I had 12 crystals of space group Fm-3m and wanted one with a density of 7.5 g/cm³, give or take 0.3 g/cm³. Using PBEsol in VASP 6.6.1, I calculated the density for one candidate after another. The table gives the mean atomic mass of each candidate, which I knew beforehand:

```
candidate,mean atomic mass (u)
K3Li,31.1
CsRb2MoF6,51.4
Sn3Bi,141.3
CsK3,62.6
In3Sb,116.6
Li3Rh,30.9
NiGe3,69.1
Cs2SnBr6,96.0
K2YAgCl6,48.8
NiSn3,103.7
NiSi3,35.7
Ta3Si,142.7
```

In earlier results for crystals of space group Fm-3m, a higher mean atomic mass is mostly paired with a higher density. I used that pattern to decide which candidate to try.

1. The first candidate is Sn3Bi, and its density comes out as 8.6 g/cm³.
2. The result is above the target, so I picked In3Sb, whose mean atomic mass is lower at 116.6 u. It gives 7.5 g/cm³.

That meets the target of 7.5 g/cm³, so this crystal is the one.